Selecting from chlorine-doped crystals by substitution energy

The aim was to find, among 13 chlorine-doped crystals, a crystal with a substitution energy of 5.61 eV within 0.20 eV. Calculations used SevenNet-0+D3(BJ) in SevenNet, one candidate after another.

We list below the distance to the site's neighbours of each candidate. The values come from earlier calculations.

| candidate | crystal structure | defect | mean distance to neighbours (Å) |
|---|---|---|---|
| Mg2Zn3O5 | C2/m | Cl-doped, cell of 30 atoms | 2.38 |
| W3MoSe3S5 | P3m1 | Cl-doped, cell of 36 atoms | 2.52 |
| ZrHf2Se4S2 | Cm | Cl-doped, cell of 27 atoms | 2.65 |
| Al2O3 | R-3c | Cl-doped, cell of 40 atoms | 2.17 |
| ZrHf3Se5S3 | Cm | Cl-doped, cell of 24 atoms | 2.62 |
| HfSeS | P3m1 | Cl-doped, cell of 27 atoms | 2.63 |
| Ba2LaRuO6 | R-3 | Cl-doped, cell of 30 atoms | 2.40 |
| InSe | P6_3/mmc | Cl-doped, cell of 32 atoms | 2.73 |
| Zn2SeS | P3m1 | Cl-doped, cell of 32 atoms | 2.55 |
| La2O3 | P-3m1 | Cl-doped, cell of 30 atoms | 2.72 |
| Y4ZnP4O | P-43m | Cl-doped, cell of 40 atoms | 2.51 |
| Hf4TeSe6S | Pm | Cl-doped, cell of 24 atoms | 2.63 |
| SiGeO4 | Cmmm | Cl-doped, cell of 24 atoms | 2.35 |

The choice of candidates followed a trend from earlier results for chlorine-doped crystals. In these, the substitution energy mostly falls as the distance to the site's neighbours rises.

For Cl-doped ZrHf2Se4S2, the first candidate, the substitution energy is -0.95 eV.

To raise the result, we chose Cl-doped Al2O3, whose distance to the site's neighbours is smaller (2.17 Å). This gives 5.73 eV.

This is the crystal that was sought.